Using PET-OMAD-S in UPET 0.3.1, we searched for the biaxial strain in the (001) plane giving a volume per atom of 11.82 Å³ for Ta2O5 (C2/c), to within 0.01 Å³. The search was limited to the settings for which runs were possible, namely -1.5, -1, -0.5 and 0 %.

We started at 0 %, which gave 11.96 Å³. -0.5 % came next and gave 11.89 Å³. It was chosen because the value had been too high and stretching a crystal usually gives it more volume. Following a straight line through the previous two runs to about -1.00 %, we ran at the nearest setting, -1 %, and obtained 11.81 Å³. It was within the tolerance, so the search stopped there.